The question is which of 12 crystals that contain fluorine has an effective hole mass of 3.749 mₑ, within 0.100 mₑ. I calculated candidates one at a time using r2SCAN in VASP.

The table below gives the minimum direct gap of each candidate, taken from earlier calculations.

```
candidate  structure  minimum direct gap (eV)
NiF2        P4_2/mnm                     3.05
CsGeF3           R3c                     4.73
Rb2SnPbF6     P4/mmm                     2.35
CsF        rock salt                     6.20
CaMgNF         I-4m2                     1.49
BaBrF         P4/nmm                     5.41
LiHF2           R-3m                     9.45
Rb2HgF4       I4/mmm                     3.87
K2SnPbF6      P4/mmm                     2.38
RbBiF4          R-3m                     5.22
ZnBe2F6         C222                     6.72
Ca2AsF         P-3m1                     0.37
```

The choice follows a trend seen earlier among crystals that contain fluorine, where a larger minimum direct gap mostly goes with a larger effective hole mass.

I started with BaBrF, which gives 1.328 mₑ. To bring the value up I chose LiHF2, with a larger minimum direct gap (9.45 eV). It gives 3.762 mₑ. This crystal fits the target within the tolerance, and I stopped the search after two runs.